Which of the 11 crystals of space group I-42m has a shear modulus within 1 GPa of 15 GPa? I calculated the candidates in turn with SevenNet-0, using SevenNet. Earlier calculations provide the volume per atom for every candidate, as shown in the following table.

| candidate | volume per atom (Å³) |
|---|---|
| Li2HgSiTe4 | 31.0 |
| TiZnCu2Se4 | 22.7 |
| Zr3HfS8 | 20.7 |
| Zn2GaAgS4 | 21.2 |
| MgZn2CdO4 | 13.4 |
| ZrZnCu2Se4 | 23.9 |
| Mg2GaAgS4 | 22.7 |
| Ag2HgGeSe4 | 27.7 |
| HfZnCu2S4 | 20.2 |
| Zn2InAgS4 | 22.6 |
| ZnAg2PbS4 | 24.3 |

The choice of the next candidate is guided by earlier results for crystals of space group I-42m, in which a larger volume per atom mostly coincided with a lower shear modulus. For the first candidate, MgZn2CdO4, the shear modulus comes out as 35 GPa. The value is too high. Moving to a larger volume per atom, the next candidate was ZrZnCu2Se4, with 23.9 Å³, and it gave 7 GPa. Draw a straight line through the last two points. It reaches the target at a volume per atom of roughly 20.9 Å³. Zr3HfS8, at 20.7 Å³, is the closest match left. It gives 19 GPa. A linear estimate from the last two points places the target near a volume per atom of 21.8 Å³. The closest remaining candidate is Zn2GaAgS4, at 21.2 Å³, which yielded 24 GPa. The rule of thumb failed for Zn2GaAgS4, whose result lies further from the target. Clearly the volume per atom is not the only influence. Since the result is above the target, I chose a crystal with a larger volume per atom, namely TiZnCu2Se4 (22.7 Å³), which gave 15 GPa. That matches the target of 15 GPa, so this crystal is the one looked for.